The question is at which biaxial strain in the (10-10) plane the mean nearest-neighbour distance of K4ZnBiAs (R3m) reaches 3.0520 Å. A tolerance of 0.0005 Å is allowed. Calculations with PBE in the unnamed code answer it. Only the following settings can be computed: -1, -0.5, 0, +0.5 and +1 %.

We start at 0 %. The result is 3.0506 Å.

The value so far is too low. We know that stretching a crystal usually moves its atoms apart. The next setting is therefore +1 %. It gives 3.0533 Å.

Draw a straight line through the last two points. It meets the target near +0.52 %. At +0.5 %, the closest setting, we get 3.0519 Å.

This is within the tolerance. The search ends.